The task is to find the biaxial strain in the (110) plane that gives AlP (zinc blende) an in-plane stress of -1.70 GPa, to within 0.20 GPa. The runs use PBEsol in Quantum ESPRESSO 7.5. Calculations are available only at the following settings: -1, -0.5, +0.5 and +1 %.

We start at +1 % and obtain 1.73 GPa. So far the result is too high. It is known that more stretching needs more tensile stress. The search therefore continues with +0.5 % and obtains 0.87 GPa. The last two runs, joined by a straight line, point to about -0.99 %. The run at -1 %, the nearest setting, gives -1.76 GPa. That falls within the tolerance, which ends the search. It took three runs in total.